### Target lattice parameter b for W2MoS9 (Cmmm): search over the pressure

For W2MoS9 (Cmmm), the pressure is to be found at which the lattice parameter b comes to 15.634 Å, with a tolerance of 0.008 Å. The runs are done with GFN1-xTB in tblite. The runs are restricted to 0, 0.5, 1 and 2 GPa.

A starting run at 0 GPa yields 15.652 Å.

Because pressure usually shortens the lattice parameters, a value that is too high indicates on which side the next setting should lie. The setting 1 GPa was taken and yielded 15.575 Å.

With the target between the values at 0 GPa and 1 GPa, 0.5 GPa is chosen. This yields 15.613 Å.

No available setting gives a result within the tolerance. The target of 15.634 Å lies between the results for the neighbouring settings 0 GPa and 0.5 GPa, but neither result is close enough. The closest is 0 GPa, with 15.652 Å. A straight line between the two results reaches 15.634 Å at about 0.23 GPa.